Which of the crystals that contain magnesium has the wanted Young's modulus?

Here the question is which of 16 crystals that contain magnesium has a Young's modulus of 189.5 GPa, within 7.0 GPa. To answer it, I calculate the Young's modulus with MACE-MPA-0 in MACE, one crystal at a time.

The following table lists the formation energy for every candidate, as known from earlier calculations.

| candidate | structure | formation energy (eV/atom) |
|---|---|---|
| MgAlNi6C2 | P4/mmm | -0.20 |
| MgSnPb2Te4 | P2/m | -0.49 |
| Na2MgSeS | I2_12_12_1 | -1.11 |
| Mg2SiGeO6 | C2/m | -2.41 |
| Mg4SiSnO8 | F-43m | -2.62 |
| Mg5HgO6 | Cmmm | -2.29 |
| Mg3Sn3Se2S4 | P2/m | -0.78 |
| MgCuO2 | P3m1 | -1.66 |
| MgZrS3 | Cm | -1.39 |
| MgTiO3 | R-3 | -3.12 |
| MgAg2SiS4 | Aem2 | -0.65 |
| Mg3ZnHg2Se6 | P1 | -0.81 |
| Mg3Zn2HgO6 | C2 | -1.95 |
| MgGeAs2 | I-42d | -0.27 |
| Mg2ZnCdTe4 | Cm | -0.69 |
| MgZn2Cd3O6 | P31m | -1.52 |

Among crystals that contain magnesium, a higher formation energy mostly goes with a lower Young's modulus, as earlier results show. This tells me which candidate to try.

1. My first calculation is for MgTiO3, and it gives 218.0 GPa.
2. Too high, so the next candidate should have a higher formation energy. I pick Mg4SiSnO8, with -2.62 eV/atom, which gives 206.8 GPa.
3. From the last two results, a straight line suggests a formation energy near -1.85 eV/atom. I take Mg3Zn2HgO6, the nearest of those left at -1.95 eV/atom, and obtain 96.2 GPa.
4. If I draw a straight line through the last two results, the target falls at a formation energy of about -2.52 eV/atom. The closest remaining candidate is Mg2SiGeO6, at -2.41 eV/atom, and it yields 205.7 GPa.
5. Fitting a straight line through the two latest results, I estimate a formation energy of about -2.34 eV/atom. No remaining crystal is closer than Mg5HgO6, with -2.29 eV/atom, which gives 192.4 GPa.

That matches the target of 189.5 GPa, and I stop after five runs.